To find which of 12 crystals that contain hafnium has a formation energy of -1.83 eV/atom within 0.08 eV/atom, we run PBEsol calculations in GPAW, one candidate at a time. Earlier calculations give the mean nearest-neighbour distance of each candidate, as listed below.

| candidate | mean nearest-neighbour distance (Å) |
|---|---|
| Hf5NbC3 (P31m) | 2.23 |
| BaNaHfNbO6 (F-43m) | 2.17 |
| HfSiN2O (Cm) | 1.78 |
| Hf3InN4 (Pm-3m) | 2.28 |
| ZrHfAl2Au2 (P-62m) | 2.68 |
| HfTiSi2 (Pmn2_1) | 2.52 |
| ZrHfSn2O8 (P422) | 2.03 |
| HfGeN2 (P4/mmm) | 2.25 |
| HfZn4SiO8 (I-4) | 1.83 |
| KYHf2Te6 (Amm2) | 2.91 |
| ZrHfGeSe6 (P3m1) | 2.69 |
| ZrHfGe2O8 (I-4) | 1.85 |

Earlier work on crystals that contain hafnium suggests a helpful rule for them: where the mean nearest-neighbour distance is larger, the formation energy is mostly higher as well. This guides the choice. The search opens with HfGeN2, and its formation energy is -0.65 eV/atom. Since the result is above the target, the next candidate should have a smaller mean nearest-neighbour distance. We pick HfSiN2O (1.78 Å), which gives -1.79 eV/atom. It therefore matches the target of -1.83 eV/atom, and the search is complete.